## Finding the share of Ge replaced by C that gives SiGe2Pb (P-4m2) a chosen density

The question: at which share of Ge replaced by C does the density of SiGe2Pb (P-4m2) reach 7.231 g/cm³, within 0.090 g/cm³? Calculations with PBEsol in VASP 6.6.1 answer it. Only the settings 0, 25, 50, 75 and 100 % are open to us.

At 25 %, the first run yields 6.497 g/cm³. This value is too low. One run does not show which way to go. So a second run is made at 75 %, and it gives 7.262 g/cm³. This falls within the tolerance. No further runs are needed. Exactly 7.231 g/cm³ would correspond to about 73.0 %, interpolated between the runs.